Using PBE+D3(BJ) in GPAW 26.7.0, we calculate the ionisation energy of 9 sheets that contain bromine one at a time until one reaches 5.94 eV, within 0.06 eV. The band gap of every candidate is already known from earlier calculations and is collected below.

| candidate | form | band gap (eV) |
|---|---|---|
| CdBr2 | 3 layers | 3.0 |
| SbBr3 | single layer | 2.5 |
| AgSbBr4 | single layer | 1.4 |
| In2PBr | single layer | 0.3 |
| Nb3Br8 | 2 layers | 0.2 |
| NaLiNb2Br12 | single layer | 1.5 |
| NiBr2 | parallel, Br over a deeper Br | 0.7 |
| SbBrO | 2 layers | 1.6 |
| NbSe2Br2 | 2 layers | 1.0 |

Among sheets that contain bromine, a larger band gap has mostly gone together with a higher ionisation energy in earlier results, and the search makes use of this.

1. A first calculation on Nb3Br8 yields 4.50 eV.
2. Being below the target, this result leads us to SbBrO, which has a larger band gap of 1.6 eV. The calculation returns 6.61 eV.
3. As the value is too high, the next candidate should have a smaller band gap. For NbSe2Br2, with 1.0 eV, the calculation gives 5.12 eV.
4. Fitting a straight line to the last two results places the target at a band gap of about 1.3 eV. Among those left, AgSbBr4 with 1.4 eV comes closest, and the calculation returns 5.98 eV.

Since this result falls within the tolerance, this is the crystal that was sought, found after four runs.